The question is at which share of Se replaced by S the volume per atom of YbSe (rock salt) reaches 23.23 Å³, within 0.20 Å³. This can be answered with calculations using r2SCAN in the unnamed code. The set of settings is fixed at 0, 25, 50, 75 and 100 %, and runs outside that set are not possible.

The first calculation is at 0 % and yields 24.68 Å³. At an end of the range, the first value was too high. There is nothing further out to try, so the search steps inward to 50 %, where the value is 23.11 Å³. This result is close enough to 23.23 Å³, and the search ends after two runs.